Which biaxial strain in the (11-20) plane brings Ge3Sn (P3m1) to the set volume per atom

Target: a volume per atom of 26.805 Å³ for Ge3Sn (P3m1), within 0.030 Å³, to be reached by adjusting the biaxial strain in the (11-20) plane. Runs use SevenNet-l3i5 in SevenNet 0.13.0. Calculations are available at 0, +0.5, +1 and +1.5 % and at no other settings.

The first run, at 0 %, gives 26.620 Å³. Next run: +0.5 %, chosen because the value is too low and stretching a crystal usually gives it more volume. It gives 26.753 Å³. Moving further in the same direction, to +1.5 %, gives 27.020 Å³. The results at +0.5 % and +1.5 % bracket the target. A run at +1 %, in between, gives 26.887 Å³. No available setting gives 26.805 Å³ within the tolerance. Between the neighbours +0.5 % and +1 % it would be reached at about +0.69 %, judging by a straight line through their results. Closest run: +0.5 %, 26.753 Å³.